For LaAlO3 (cubic perovskite), the task is to find the biaxial strain in the (001) plane at which the band gap comes to 4.87 eV, give or take 0.02 eV. The runs were done with HSE06@PBE in GPAW 26.7.0. Before these calculations, the structures were relaxed with PBEsol, which is a different method from the one used for the values here. Keep in mind that we can only run the calculations at -2.25, -1.5, -0.75 and 0 %, so the answer has to be one of those settings.

A first run at 0 % gives 5.17 eV. Starting at an extreme setting has a useful consequence here: the value was too high, so every remaining candidate lies on the same side. The next run used −1.5 % and returned 4.87 eV. This is close enough to the target of 4.87 eV, and the search ends after two runs.